Using VASP 6.6.1 at the PBEsol level, we looked for a crystal among 11 gallium vacancies whose defect formation energy is 7.557 eV, within 0.300 eV, one calculation at a time. The table gives the outward shift of the neighbours of each candidate, taken from earlier calculations.

```
candidate    crystal structure                                                                 defect  mean outward shift of neighbours (Å)
Al2Ga2InN5                 R3m                             Ga vacancy (site 2 of 2), cell of 29 atoms                                 0.229
AlGaPN                    Pmm2                                           Ga vacancy, cell of 31 atoms                                -0.095
Al2GaInP4                 P3m1                                           Ga vacancy, cell of 31 atoms                                -0.081
ScGaInN3                  Imm2  Ga vacancy, −2.4% biaxial strain in the (001) plane, cell of 29 atoms                                 0.372
AlGaIn2Sb4                 R3m                                           Ga vacancy, cell of 31 atoms                                -0.332
AlGaInN3                  P3m1                             Ga vacancy (site 1 of 2), cell of 35 atoms                                 0.293
GaInSbP                    R3m                                           Ga vacancy, cell of 27 atoms                                -0.513
Al2Ga2SbAs3                R3m                            Ga vacancy (next to 4 As), cell of 31 atoms                                -0.203
Ga3Sb2As                 I-4m2                            Ga vacancy (next to 4 Sb), cell of 29 atoms                                -0.420
KGa3                     I-4m2                             Ga vacancy (4-fold site), cell of 23 atoms                                -0.558
Ga3InO6                     R3                             Ga vacancy (site 2 of 3), cell of 39 atoms                                 0.170
```

Going by earlier results for gallium vacancies, candidates with a larger outward shift of the neighbours should mostly have a higher defect formation energy, so the choice is made on that basis.

We began with the Ga vacancy in Ga3Sb2As, which gives 1.840 eV.

Too low. A larger outward shift of the neighbours should help, so the Ga vacancy in Al2Ga2InN5 (0.229 Å) comes next, giving 7.214 eV.

A straight line through the last two results puts the target at an outward shift of the neighbours of about 0.270 Å. Of those left, the Ga vacancy in AlGaInN3 comes nearest (0.293 Å), and it gives 7.356 eV.

The Ga vacancy in AlGaInN3 meets the target with 7.356 eV, after three runs.